In this example we ask which of 8 films with (0001) faces has a work function of 3.329 eV, within 0.040 eV. The work function is calculated for one candidate at a time, using PBEsol in VASP 6.6.1. For each candidate, the mean nearest-neighbour distance is known from earlier calculations and is shown below.

| candidate | crystal structure | film | mean nearest-neighbour distance (Å) |
|---|---|---|---|
| TiNi3(0001) | P6_3/mmc | 10.3 Å | 2.450 |
| Zn(0001) | hcp | 12.0 Å | 2.612 |
| Y(0001) | hcp | 13.9 Å | 3.437 |
| Rh(0001) | hcp | 4.3 Å | 2.604 |
| Al3Cu2(0001) | P-3m1 | 10.0 Å | 2.487 |
| Co2Ru(0001) | CdI2 type | 6.1 Å | 2.497 |
| Cu6SnSb(0001) | – | 8 Å, Sb at the surface | 2.589 |
| Mn3Ge(0001) | P6_3/mmc | 8.2 Å | 2.463 |

For films with (0001) faces, earlier results suggest a simple rule: where the mean nearest-neighbour distance is larger, the work function is mostly smaller. We let this rule guide the search. For the first run we choose TiNi3(0001), and obtain 5.158 eV. This is too high, so we next choose a crystal with a larger mean nearest-neighbour distance: Y(0001), whose mean nearest-neighbour distance is 3.437 Å. It gives 3.323 eV. This is the crystal we were looking for, and the search ends here after two runs.